The question here is at which pressure the density of WCS (C2/m) reaches 10.720 g/cm³, to within 0.020 g/cm³. We answer it with r2SCAN calculations in VASP. Keep in mind that the search is limited to the settings 0, 2.5, 5, 7.5 and 10 GPa, because runs can only be carried out at these.

Our first calculation is at 0 GPa. The result is 10.618 g/cm³.

The result so far is too low. Since pressure raises the density, the next setting should lie on the side that corrects this, so we ran 5 GPa, which gave 10.837 g/cm³.

The last two runs define a straight line, and it meets the target at about 2.3 GPa. Since 2.5 GPa is the nearest setting we can use, we run there and find 10.730 g/cm³.

The value is within the tolerance, which completes the search after three runs.